## Screening crystals of space group C222 by minimum optical phonon frequency

Among 10 crystals of space group C222, one with a minimum optical phonon frequency of 49.97 cm⁻¹, within 4.00 cm⁻¹, was sought. Candidates were calculated one after another with PET-OMat-S in UPET 0.3.1. The table below records the bulk modulus of each candidate, taken from earlier calculations.

| candidate | bulk modulus (GPa) |
|---|---|
| TaNb3Si8 | 172 |
| ZrTaNb2Si8 | 160 |
| In2SbP | 55 |
| ZrTi2TaSi8 | 141 |
| Ta3Si4Ge2 | 170 |
| HfTa2Si6 | 167 |
| HfV2O6 | 12 |
| Hf2CoNi3Si4 | 177 |
| Zr3TaSi8 | 131 |
| AgAuSn8 | 49 |

The choice of candidates followed a trend seen in earlier results for crystals of space group C222: where the bulk modulus was higher, the minimum optical phonon frequency was mostly higher as well.

1. Candidate 1, AgAuSn8, gave a minimum optical phonon frequency of 21.35 cm⁻¹.
2. The result lay below the target. The next candidate, Zr3TaSi8, had a higher bulk modulus (131 GPa) and gave 125.95 cm⁻¹.
3. A linear estimate from the last two results placed the target near a bulk modulus of 71 GPa. The closest candidate left was In2SbP, at 55 GPa, which gave 23.21 cm⁻¹.

Search outcome: no match after three runs. Expected bulk modulus of the wanted crystal, from the data and the search rule: 55 GPa to 131 GPa. Untried candidates in that range: none. Closest result: In2SbP, 23.21 cm⁻¹.